In this example, the question is at which biaxial strain in the (10-10) plane the mean nearest-neighbour distance of MgZn2O3 (P3m1) reaches 1.994 Å, within 0.001 Å. To answer it, we run calculations with PET-OMat-S in UPET. You cannot pick any value you like here. Runs are possible at -0.75, 0, +0.75 and +1.5 %, and at no other settings.

Starting at 0 %, the result is 1.999 Å.

So far the value is too high. Since stretching a crystal usually moves its atoms apart, the next setting should lie on the side this points to, so we try -0.75 %. It gives 1.994 Å. This result is close enough to the target of 1.994 Å, and the search stops here after two runs.